Using TPSS in VASP 6.6.1, we compute the formation energy of 13 crystals that contain niobium one by one until a candidate reaches −0.440 eV/atom within 0.100 eV/atom. We list the mean nearest-neighbour distance of all candidates, taken from earlier calculations, in the table below.

\begin{tabular}{lr}
\hline
candidate & mean nearest-neighbour distance (Å) \\
\hline
ZrNb2WN4 (P3m1) & 2.197 \\
KNbCdWO6 (F-43m) & 2.141 \\
NbAlC2 (P4/mmm) & 2.192 \\
TiNbAlC (P-6m2) & 2.319 \\
Nb3Al (Pm-3n) & 2.664 \\
NbCu3S4 (P-43m) & 2.348 \\
NbMoN (P3m1) & 2.142 \\
Nb6InCd (Pm-3) & 2.723 \\
NbMo3 (Cu3Au type) & 2.860 \\
ScNbPb2O6 (Pmm2) & 2.059 \\
KCaNbWO6 (F-43m) & 2.146 \\
Nb6AlIn (Pm-3) & 2.632 \\
NbRu3 (Cu3Au type) & 2.745 \\
\hline
\end{tabular}

We select candidates using earlier results for crystals that contain niobium, in which a larger mean nearest-neighbour distance mostly accompanies a higher formation energy.

Our first calculation, for Nb3Al, gives −0.186 eV/atom. A smaller mean nearest-neighbour distance should lower the result, so we calculate NbCu3S4, with 2.348 Å, and find −0.513 eV/atom. This crystal fulfils the criterion, which concludes the search.